I am looking for the biaxial strain in the (010) plane at which the band gap of SnPbO3 (Amm2) comes to 0.97 eV (within 0.03 eV), using PBEsol in VASP. I can only run calculations at the following settings: 0, +0.75, +1.5 and +2.25 %.

At +0.75 % I get 1.06 eV.
This is too high. One run does not tell me which direction to go, so I made a second run at 0 %, which gives 1.18 eV.
A straight line through the last two runs reaches the target at about +1.31 %. The nearest available setting is +1.5 %, which gives 0.92 eV.
The search stops here without success. Between the neighbouring settings +0.75 % and +1.5 %, the result passes the target of 0.97 eV, but neither of them comes within the tolerance. Of the two, +1.5 % is closer, giving 0.92 eV. Linear interpolation between their results puts the target at about +1.23 %.